Runs with PBE in the unnamed plane-wave code are used to find the share of Si replaced by Ge that brings the lattice parameter c of Si (P6_3/mmc) to 6.6102 Å, within 0.0200 Å. The choice is limited to 0, 25, 50, 75 and 100 %, since runs are possible only there.

Starting at 50 %, the value is 6.5107 Å. The value is too low. With one run the direction is unknown, so a second is made at 100 %, giving 6.6925 Å.

By a straight line through the last two points the target lies at about 77 %. The run at 75 %, nearest to it, gives 6.5970 Å. The search therefore ends, since the result is within the tolerance.